The question addressed by these r2SCAN+rVV10 calculations in VASP is at which pressure the band gap of MnO2 (P4_2nm) equals 0.99 eV, within a tolerance of 0.01 eV. Structural relaxation was carried out in advance with r2SCAN, and the values were calculated for those structures. Only the settings 0, 4, 8 and 12 GPa were available for the runs.

A first calculation at 4 GPa returns 1.03 eV. As the result is too high and the direction of change is not yet known, we try 8 GPa next and obtain 1.08 eV. According to a straight line through the previous two runs, the target lies at about 0.8 GPa. At 0 GPa, the setting closest to this, the calculation gives 0.99 eV. Since this falls within the tolerance, the search is finished.